**Ti2MnOs (Heusler): pressure required for a given maximum atomic spin moment**

The pressure is sought at which Ti2MnOs (Heusler) has a maximum atomic spin moment of 0.58 μB (tolerance 0.01 μB). Runs are done with revPBE in GPAW. The crystal structures were relaxed with PBE beforehand. Calculations are restricted to the settings 0, 1.5, 3, 4.5 and 6 GPa.

Run 1 at 0 GPa: 0.73 μB. Setting 3 GPa was chosen next. The first run, at the end of the available range, had given a value above the target, which leaves only settings on one side. The run with 3 GPa gives 0.66 μB. A straight line through the two latest points meets the target near 6.4 GPa, so 6 GPa is chosen. Result: 0.58 μB. The search ends here, since the result is close enough to the target. Total: three runs.